What we want is the pressure at which Sn2Pb2Se3S (I4/mmm) has a lattice parameter a of 6.0513 Å, give or take 0.0040 Å. To find it, we run PET-OMat-S calculations in UPET. The runs available to us cover 0, 0.5, 1, 1.5 and 2 GPa, and nothing in between.

Starting with 2 GPa, the result is 6.0122 Å. So far the result is too low. We know that pressure usually shortens the lattice parameters. That points us to 1.5 GPa, which comes out at 6.0311 Å. Put a straight line through the last two results and it crosses the target around 0.97 GPa. The closest setting on offer is 1 GPa, which gives 6.0509 Å. Here the result is inside the tolerance, and the search is done after three runs.